## Finding the strain along [001] under uniaxial stress at which CsSnI3 (cubic perovskite) reaches a target volume per atom

At which strain along [001] under uniaxial stress does the volume per atom of CsSnI3 (cubic perovskite) come to 48.942 Å³, within 0.060 Å³? This was determined from r2SCAN calculations in VASP. Within this study, runs can be made at -1.6, -0.8, 0, +0.8 and +1.6 % and at no other setting.

Starting from +1.6 %, we obtain 49.277 Å³. At this stage the result was too high. It is known that stretching a crystal usually gives it more volume, so +0.8 % was chosen next, giving 48.974 Å³. Since this result is within the tolerance, no further runs were needed. In total, the search took two runs.